How the biaxial strain in the (001) plane controls the volume per atom of CdTe (zinc blende)

We want to know the biaxial strain in the (001) plane for which the volume per atom of CdTe (zinc blende) comes to 34.836 Å³ within 0.030 Å³. Calculations with PBEsol, carried out in Quantum ESPRESSO, will tell us. For this task, the runs have been set up at 0, +1.2, +2.4 and +3.6 % and at no other settings.

The first calculation, at 0 %, yields 34.351 Å³. Our current result is too low, and we know that stretching a crystal usually gives it more volume. This tells us which side of the range to search, and the next run, with +1.2 %, gives 34.606 Å³.

The linear estimate based on the last two runs is about +2.3 %. Since +2.4 % is the nearest setting we have, we run there and find 34.828 Å³. That is close enough to the target of 34.836 Å³, and the search stops after three runs.

Here are all the runs from this section, listed in the order they were carried out.

```
strain (%),volume per atom (Å³)
0,34.351
1.2,34.606
2.4,34.828
```